# Finding the share of Ge replaced by Si that gives Ge3Sn (P3m1) a chosen density

For Ge3Sn (P3m1), what share of Ge replaced by Si gives a density of 5.4 g/cm³ within 0.1 g/cm³? Calculations with r2SCAN, done in GPAW, will tell us. The calculations can only be run at the following settings: 0, 11.1, 55.6, 88.9 and 100 %.

At 100 %, the starting point, the calculation yields 3.6 g/cm³. With the starting setting at one extreme and its result too low, the remaining options all lay in one direction. Following that direction, 88.9 % was run next and gave 3.8 g/cm³. From a linear estimate based on the last two runs, about 0 % should reach the target. The closest setting available is 0 %, giving 5.4 g/cm³. That is close enough to the target of 5.4 g/cm³, and no further runs were needed. In total the search took three runs.